# On the pressure required for a prescribed minimum direct gap of MgZnSeS (P3m1)

Using Quantum ESPRESSO 7.5 at the PBEsol level, we search for the pressure at which the minimum direct gap of MgZnSeS (P3m1) equals 1.696 eV within 0.010 eV. In the present work, only the settings 0, 1.5, 3 and 6 GPa were accessible to calculation.

The search starts at 0 GPa and returns 1.636 eV. A result that is too low at the outermost setting leaves only one direction open. The subsequent run therefore used 3 GPa, for which the value was 1.764 eV. A linear estimate from the last two runs gives about 1.4 GPa. The nearest setting that can be used is 1.5 GPa, yielding 1.702 eV. The value thus meets the target of 1.696 eV within the stated tolerance, and the search ends here after three runs.